This section searches for the biaxial strain in the (0001) plane that gives GeSb4Te7 (P-3m1) a density of 6.07 g/cm³, with a tolerance of 0.01 g/cm³. All runs use rVV10, as implemented in VASP. Calculations are available only at -2.4, -1.2, 0, +1.2 and +2.4 %.

We start at -2.4 %, which gives 6.17 g/cm³. Given that stretching a crystal usually lowers its density and that the present value is too high, the next run uses 0 %. Its result is 6.03 g/cm³. The last two runs, joined by a straight line, point to about -0.7 %. At -1.2 %, the nearest available setting, the result is 6.10 g/cm³. The results for -1.2 % and 0 %, two neighbouring settings, lie on either side of 6.07 g/cm³ and both miss the tolerance. The best available setting is -1.2 %, giving 6.10 g/cm³. By linear interpolation, the target corresponds to approximately -0.7 %.